Which of these 11 crystals of space group Cm reaches an effective hole mass of 3.46 mₑ, to within 0.10 mₑ? To find out, we run LDA calculations in GPAW with local orbitals, one crystal after another. Before these calculations, the crystal structures had been relaxed with r2SCAN+D3(BJ).

The table below lists the band gap of each candidate, taken from earlier calculations.

```json
[
  {"candidate": "Ga2SeS", "band gap (eV)": 0.9},
  {"candidate": "Bi2As4Te8Se", "band gap (eV)": 0.4},
  {"candidate": "In2SeS", "band gap (eV)": 1.0},
  {"candidate": "Be2BrCl3", "band gap (eV)": 5.7},
  {"candidate": "Sn2SeS3", "band gap (eV)": 1.0},
  {"candidate": "Be2Br3Cl", "band gap (eV)": 5.2},
  {"candidate": "Al2SeS", "band gap (eV)": 1.4},
  {"candidate": "Sc4Bi2Te8Se", "band gap (eV)": 0.6},
  {"candidate": "WMoTe2S2", "band gap (eV)": 0.8},
  {"candidate": "GaIn3Se3S", "band gap (eV)": 0.4},
  {"candidate": "Be2IBr3", "band gap (eV)": 4.7}
]
```

Among crystals of space group Cm, a larger band gap has mostly gone with a larger effective hole mass in earlier results, and the search uses this to choose candidates.

To begin, we calculate Be2IBr3 and obtain 2.56 mₑ. We need to go up, so we try Be2BrCl3, whose band gap of 5.7 eV is larger. The calculation gives 3.41 mₑ. This is the crystal we were looking for, and the search ends here.